Calculations with PET-OMAD-S in UPET 0.3.1 are used to determine the biaxial strain in the (0001) plane at which the volume per atom of Na2WSnO6 (R-3) comes to 11.67 Å³, within a tolerance of 0.02 Å³. The settings available for the runs are limited to -1.5, -0.75, 0, +0.75 and +1.5 %.

Starting at 0 %, we obtain 11.77 Å³.
The result up to this point is too high. It is known that stretching a crystal usually gives it more volume, so the setting has to be shifted accordingly, and with -0.75 % the calculation gives 11.67 Å³.
This lies within the tolerance of the target, so the search ends here.